The task is to find the biaxial strain in the (110) plane at which the minimum direct gap of CdS (zinc blende) reaches 0.959 eV, within 0.009 eV. This is answered by calculations with PBEsol in VASP. Calculations can be carried out only at the following settings: 0, +0.75, +1.5 and +2.25 %.

At +1.5 %, the first calculation yields 0.895 eV. The value is too low, but the direction in which to move is not yet known. A second run is therefore made at +2.25 %, giving 0.833 eV. Taking the last two runs and assuming a straight line, the target is expected near +0.73 %. The nearest possible setting is +0.75 %, and it gives 0.954 eV. This is within the tolerance, and the search ends here.